We look for the biaxial strain in the (0001) plane at which CaZnO2 (P3m1) has a mean nearest-neighbour distance of 2.254 Å, within 0.002 Å, and run PBEsol calculations in VASP to find it. The workflow accepts only -2, -1, 0, +1 and +2 % as settings, so the answer has to come from this list.

Our first run uses -1 % and returns 2.228 Å. With the value too low, we turn to +1 %, because stretching a crystal usually moves its atoms apart. This run gives 2.248 Å.

Fitting a straight line to the last two runs puts the target near +1.6 %. We take +2 %, the closest setting, which yields 2.258 Å. Between +1 % and +2 % there is no further setting to try, and neither result falls within the tolerance of the target. The best we have is +2 %, which gives 2.258 Å. Interpolating linearly, 2.254 Å would lie at about +1.6 %.